Finding the right thickness of a film with (110) faces for a chosen ionisation energy in GaP (zinc blende)

At which thickness of a film with (110) faces does the ionisation energy of GaP (zinc blende) reach 5.81 eV, within 0.02 eV? Calculations with HSE06@PBE in GPAW can answer this. The structures themselves were not relaxed here. That was done before, with PBE. Runs were possible at a fixed set of settings only. These were 3.9, 7.8, 11.7 and 15.6 Å.

The first run is at 11.7 Å. It gives 5.76 eV. This falls short of the target. A single run cannot show the trend, so we test 3.9 Å. It gives 6.08 eV. The target lies between the results at 3.9 Å and 11.7 Å. So we try 7.8 Å, which lies in between. It gives 5.82 eV. The target is reached, and the search ends after three runs.